The target is a minimum direct gap of 2.868 eV for Mg2Zn2Si4P3N5 (P1), with an accepted deviation of 0.006 eV. The required strain along [100] under uniaxial stress is found from a series of HSE06 calculations in the unnamed code. The crystal structures used here had been relaxed beforehand with PBE. Runs are possible at the following settings only: -2, -1, 0, +1 and +2 %.

At 0 %, a value of 2.817 eV is obtained in the first run. The result is too low, and one run does not show which way the setting should be changed. A second run is therefore made at -2 %, giving 2.732 eV.

A straight line through the last two runs reaches the target at about +1.2 %. The nearest available setting, +1 %, is used next and gives 2.853 eV. Since the last change brought the value closer but not yet to the target, a run at +2 %, beyond the previous setting, is carried out and yields 2.885 eV. The target of 2.868 eV is bracketed by the results for +1 % and +2 %, two adjacent settings, and no further setting can be tried. Since neither result is within the tolerance, the search is ended without a match. The closest result, 2.853 eV, belongs to +1 %. Interpolating linearly gives about +1.5 % for the target.